The question was which of 15 crystals that contain bismuth would reach a band gap of 3.078 eV, to within 0.100 eV. To answer it, the band gap was calculated for one candidate after another with r2SCAN+D3(BJ), using GPAW. The atomic positions and cell shapes came from an earlier relaxation with PBE+D3(BJ).

The known mean atomic mass of the candidates is listed in the next table.

```
candidate	mean atomic mass (u)
BiSbTeSe2 (R3m)	123.26
InBiTeSe2 (R3m)	121.87
BiClO (P4/nmm)	86.81
Bi2Te2Se (R-3m)	150.43
BiSbBr6 (C2)	101.27
LiBiBr4 (C2/m)	89.26
BiBrO (P4/nmm)	101.63
BiSbTe3 (R3m)	142.71
BiI (C2/m)	167.94
BiSe (P-3m1)	143.98
Bi2Se3 (R-3m)	130.97
BiBr3 (C2/m)	112.17
Cu3Bi2 (P-3m1)	121.72
BiSbS3 (R3m)	85.38
Bi2IBrO2 (P4mm)	109.46
```

Earlier results for crystals that contain bismuth showed that those with a higher mean atomic mass mostly had a smaller band gap, and this was used to guide the choice of candidates. I started with BiSbBr6, which gave 2.568 eV. To bring the value up, a candidate with a lower mean atomic mass was needed. The choice was BiClO, at 86.81 u, and its result was 3.023 eV. Since this was close enough to 3.078 eV, this crystal was the one looked for and the search ended after two runs.